# Locating a given elastic constant C44 among crystals that contain arsenic

Out of 13 crystals that contain arsenic, the search looks for one with an elastic constant C44 of 33.44 GPa ± 1.00 GPa. Each candidate is calculated in turn with PET-MAD-S 1.6 in UPET 0.3.1. Values of mean nearest-neighbour distance from earlier calculations are available for all candidates and are shown here.

```
candidate           mean nearest-neighbour distance (Å)
Al2Ga2InAs5 (R3m)                                 2.471
GaAl3As4 (P-43m)                                  2.458
AlIn3Sb2As2 (R3m)                                 2.638
ZrHf2AsC (R3m)                                    2.456
KSr2AsBr2 (P-6m2)                                 3.206
MgSiAs2 (R-3m)                                    2.603
Al5InSb4As2 (P3m1)                                2.583
Al2InAs3 (P3m1)                                   2.482
Al2InBAs4 (P3m1)                                  2.353
Al4Sb3As (P-43m)                                  2.573
Ga4InSb4As (R3m)                                  2.619
AlGa2As3 (P3m1)                                   2.454
Mg2Cu2AsP (P-6m2)                                 2.486
```

Among crystals that contain arsenic, a larger mean nearest-neighbour distance has mostly gone with a lower elastic constant C44 in earlier results, and the search uses this as a guide. For KSr2AsBr2, the first crystal calculated, the elastic constant C44 is 16.95 GPa. Since the result is below target, Ga4InSb4As is chosen for its smaller mean nearest-neighbour distance of 2.619 Å. It gives 24.84 GPa. Too low, so the search moves to a smaller mean nearest-neighbour distance. Mg2Cu2AsP, with 2.486 Å, gives 5.78 GPa. The result for Mg2Cu2AsP does not follow the rule of thumb and lies further from the target. The mean nearest-neighbour distance alone is thus an incomplete guide. Since the result is below target, Al2InBAs4 is chosen for its smaller mean nearest-neighbour distance of 2.353 Å. It gives 33.82 GPa. The result is close enough to 33.44 GPa, so this is the crystal that was looked for. The search took four runs.